Finding the strain along [100] under uniaxial stress that gives a target density for HfTeSe (P2/m)

The aim is the strain along [100] under uniaxial stress at which HfTeSe (P2/m) has a density of 8.09 g/cm³ (tolerance 0.02 g/cm³). Runs were done with PBE+D3(BJ) in VASP. Only -2.4, -1.2, 0, +1.2 and +2.4 % can be run, and nothing in between.

Starting at 0 % gives 8.00 g/cm³.

Current result: too low. Stretching a crystal usually lowers its density, so the correction points one way, and -1.2 % is the next run. It gives 8.09 g/cm³. That is close enough to 8.09 g/cm³ to be within the tolerance, so no further runs are needed.